I search 15 crystals of four elements for a minimum direct gap of 2.40 eV, within 0.09 eV. Each candidate gets its own RPBE calculation in SIESTA 5.4.2. For the structures, I rely on relaxations done with PBE before the present calculations.

The mean atomic mass is known for all candidates, as listed below.

```
candidate           mean atomic mass (u)
ZrHfPb2O6 (R3m)                       78
Li16Ta2N8O (R-3)                      22
Zr2HfTiO8 (Pmm2)                      45
YTaSi2O8 (I-4)                        38
HfTi2Ge3O9 (P4mm)                     42
LaGa2BiO6 (P4/mmm)                    58
Ca2TaSbO6 (I4/m)                      48
ScNbPb2O6 (Amm2)                      65
Al3GaIn2N6 (P31m)                     39
NaLiNb2O6 (R3)                        31
AlInSbAs (Pmm2)                       85
Li2TiWO6 (R3)                         34
Y9Sc2InN12 (C2/m)                     49
ScNbSn2O6 (Amm2)                      47
ScPb2BiO6 (Imm2)                      76
```

The choice follows a trend from earlier results for crystals of four elements: a higher mean atomic mass mostly comes with a smaller minimum direct gap.

1. The first candidate is AlInSbAs, with a minimum direct gap of 0.18 eV.
2. Too low, so I move to a lower mean atomic mass. HfTi2Ge3O9 has 42 u and comes out at 2.45 eV.

This lies within the tolerance, so the search ends with this crystal after two runs.